Goal: find the biaxial strain in the plane normal to [001] at which the pressure of MoP (P-6m2) reaches 4.1 GPa, within 0.2 GPa. Calculations with PBEsol in the unnamed code answer this. Runs are possible only at -1.55, -1.35, -1.13, -0.61, +0.29, +1.38, +2.05 and +2.13 %.

A first calculation at -0.61 % yields 1.6 GPa. Next run: -1.55 %, chosen because the value is too low and stretching a crystal lowers the pressure in it. It gives 4.2 GPa. This is within the tolerance, so the search ends. An interpolation between runs puts exactly 4.1 GPa at about -1.5138 %.